# Searching crystals of space group P3m1 for a target band gap

The task is to find, among 11 crystals of space group P3m1, the one with a band gap of 1.7 eV within 0.1 eV. Calculations with LDA in FLEUR MaX-R8.1 treat the candidates one by one. The geometries rest on a prior relaxation with PBE, a different method from the one used for the values.

The table below gives the known mean atomic mass for all candidates.

| candidate | mean atomic mass (u) |
|---|---|
| NiPdSi | 64.40 |
| ZnCdTe2 | 108.25 |
| BeCd3Te2Se2 | 94.92 |
| Zn2HgTe2S | 103.10 |
| ScAl2Ga3N6 | 32.68 |
| Cd2TeSe | 107.85 |
| Zn3CdTe4 | 102.37 |
| Mg2PBr | 39.87 |
| MgCdSeS | 61.94 |
| ZnSiN2 | 30.37 |
| CdPbTeSe | 131.55 |

For crystals of space group P3m1, earlier results link a higher mean atomic mass to a smaller band gap in most cases. The choice of the next candidate follows this trend. The first candidate is ScAl2Ga3N6. Its band gap is 2.5 eV. That is too high, so the next candidate has a higher mean atomic mass: NiPdSi, with a mean atomic mass of 64.40 u. It gives 0.0 eV. The last two results, joined by a straight line, point to a mean atomic mass of about 42.83 u. Mg2PBr (39.87 u) lies nearest and gives 1.6 eV. The search ends here, after three runs, with this crystal as the answer.